This section describes a search among 13 films with (110) faces for an electron affinity of 2.074 eV, within a tolerance of 0.100 eV. Each candidate was calculated in turn with PBE as implemented in VASP.

Earlier calculations give the band gap of every candidate. These values are collected in the table below.

```
candidate       crystal structure                   film  band gap (eV)
PbSnS2(110)                Pmc2_1                 11.9 Å           0.84
CsRbPtCl6(110)              F-43m                  7.4 Å           2.15
Sc2Si2O7(110)                C2/m                 10.2 Å           4.05
CaSO4(110)                  F-43m                  6.0 Å           5.06
Na2Te(110)           antifluorite                 10.4 Å           2.08
Al2Ga2PN3(110)               Fmm2                  7.2 Å           0.50
Li2O(110)            antifluorite                 11.5 Å           3.43
Li3Sb(110)                  Fm-3m                 13.9 Å           1.04
ScAl2GaN4(110)               P4mm                  4.3 Å           1.05
Ga2Ag2S3O(110)                  –  8 Å, O at the surface           1.09
CaSeO3(110)                  Pnma                 10.3 Å           4.11
LiZnN(110)           half-Heusler                  5.2 Å           0.67
BaSrO2(110)                P4/mmm                 10.9 Å           1.92
```

Earlier results for films with (110) faces show that those with a larger band gap mostly have a smaller electron affinity. We use this to guide the choice of candidates.

We started with Ga2Ag2S3O(110), which gives 4.494 eV. Since the result is too high, we moved to a larger band gap and calculated CaSeO3(110) (4.11 eV), obtaining 2.021 eV. This crystal therefore meets the requirement, and no further candidates need to be calculated.